### Finding the biaxial strain in the (0001) plane that gives ZrSiC2 (P3m1) a desired mean nearest-neighbour distance

The question here is at which biaxial strain in the (0001) plane the mean nearest-neighbour distance of ZrSiC2 (P3m1) reaches 1.953 Å, within 0.001 Å. Calculations with PBE in ABINIT are used to answer it. Calculations are available only at the following settings: -4.5, -3, -1.5 and 0 %.

The search opens with a run at 0 %, which gives 1.962 Å. With the result too high, we can rely on a simple physical fact: stretching a crystal usually moves its atoms apart. The setting that this suggests next is -1.5 %, and it gives 1.957 Å. A linear estimate from the last two points puts the target near -2.7 %, so we run at -3 %, the closest setting, and obtain 1.952 Å. This is within the tolerance, so the search ends here after three runs.